You wanted to know which of the 11 crystals that contain zinc has a minimum direct gap of 2.982 eV, within 0.100 eV. Since the minimum direct gap has to be calculated for one candidate at a time, I ran them one after another with BLYP in SIESTA.

The mean atomic mass was known beforehand for all candidates, and I have listed it in the table below.

| candidate | structure | mean atomic mass (u) |
|---|---|---|
| ZnSO4 | Pnma | 26.9 |
| MgZn5O6 | Cm | 37.3 |
| Mg2ZnO3 | P-3m1 | 27.0 |
| ZnF2 | fluorite | 34.5 |
| ZnPbSeS | R3m | 95.9 |
| Zn5CdO6 | Cm | 44.6 |
| MgZn2O3 | P6_3mc | 33.8 |
| Zn2PCl | P-4m2 | 49.3 |
| CaZn5O6 | Cm | 38.6 |
| Mg2ZnO3 | Immm | 27.0 |
| ZnSeO4 | Pnma | 34.7 |

In earlier results for crystals that contain zinc, the ones with a higher mean atomic mass mostly have a smaller minimum direct gap, so I picked candidates with that in mind.

I started with ZnSO4, whose minimum direct gap came out at 3.752 eV. That is too high, so next I took a crystal with a higher mean atomic mass: CaZn5O6, whose mean atomic mass is 38.6 u. It gave 1.362 eV. A linear estimate from the last two results gives a mean atomic mass of roughly 30.7 u, so I took MgZn2O3, the nearest of those left at 33.8 u, and got 1.538 eV. This was too low, which called for a lower mean atomic mass. I chose Mg2ZnO3 (P-3m1) at 27.0 u, and the result was 2.959 eV. That makes this crystal the one being looked for, and the search stops here.